**Solution: tuning the density of Ba2RuSnO6 (P4/mmm) through the strain along [100] under uniaxial stress**

The task is to find the strain along [100] under uniaxial stress that brings the density of Ba2RuSnO6 (P4/mmm) to 6.949 g/cm³ within 0.006 g/cm³. I use PET-OMat-S in UPET 0.3.1 for each run. Only the following settings can be computed: -2, -1, 0, +1 and +2 %.

The first run, at 0 %, gives 6.980 g/cm³.

+1 % is the next setting I try, because the value is too high and stretching a crystal usually lowers its density. It yields 6.947 g/cm³. Answer: +1 %. The value there, 6.947 g/cm³, meets the target after two runs.